The question is which pressure gives LiScF4 (R-3m) a volume per atom of 11.753 Å³, within 0.050 Å³. Runs at several settings with BLYP in VASP 6.6.1 answer it. For reference, the available settings are 0, 1.5, 3 and 6 GPa, and no others.

At 1.5 GPa, the first calculation yields 11.455 Å³.

It is known that pressure lowers the volume per atom. With the current value too low, the next setting to try is 0 GPa, which yields 11.736 Å³.

With this, the target of 11.753 Å³ is reached within the tolerance, and no further runs are needed.